**Finding a crystal with a given elastic constant C12 among crystals of three elements**

We look for a crystal with an elastic constant C12 of 50.47 GPa, within 4.00 GPa, among 11 crystals of three elements. Each candidate is calculated separately with PET-OMAD-S, using UPET 0.3.1.

For each candidate, the volume per atom has been computed before. The following table lists these values.

| candidate | structure | volume per atom (Å³) |
|---|---|---|
| RbLaO2 | R-3m | 19.21 |
| In2BiAs | I-42d | 32.66 |
| BaLiSb | P6_3/mmc | 30.75 |
| Ta3SiB2 | P-3m1 | 13.52 |
| TaAgP2 | R-3m | 16.39 |
| InNiBi | half-Heusler | 21.26 |
| SrRh2P2 | I4/mmm | 17.91 |
| ZnPd2Bi | Heusler | 17.21 |
| MgZnSe2 | P6_3mc | 24.24 |
| MgTiO3 | R-3 | 10.19 |
| Zn2TeSe | P3m1 | 25.18 |

Among crystals of three elements, a larger volume per atom has mostly gone together with a lower elastic constant C12 in earlier results, and the search uses this as a guide. Starting with MgZnSe2, we obtain 43.09 GPa. The value is below the target. The next candidate therefore has a smaller volume per atom: InNiBi, at 21.26 Å³, gives 49.14 GPa. This crystal is therefore the one that was looked for, and the search ends here.